Which pressure gives GeC (P6_3/mmc) the wanted volume per atom

Calculations with r2SCAN+D3(BJ) in VASP 6.6.1 determine at which pressure the volume per atom of GeC (P6_3/mmc) reaches 15.940 Å³, to within 0.050 Å³. No setting other than 0, 0.5, 1, 1.5 and 2 GPa can be run.

The first run, at 1 GPa, gives 15.675 Å³. It is known that pressure lowers the volume per atom. The value so far is too low, so the search continues with 0.5 GPa, which yields 15.911 Å³. This matches the target within the tolerance. The search ends here, after two runs.